# ZrHfTe2Se2 (P2/m): solving for the strain along [001] under uniaxial stress that yields a given transverse strain

Goal of this workflow: a transverse strain of -0.399 % (within 0.040 %) for ZrHfTe2Se2 (P2/m), reached by adjusting the strain along [001] under uniaxial stress. Each run is an r2SCAN+D3(BJ) calculation in the unnamed plane-wave code. Only the following settings are available for runs: -2.4, -1.2, +1.2 and +2.4 %.

Running at +1.2 % first, we obtain -0.204 %.

The current result is too high. It is known that a crystal that is stretched in one direction usually shrinks across it, so the search continues with +2.4 %. This gives -0.419 %. The result falls within the tolerance, which completes the search.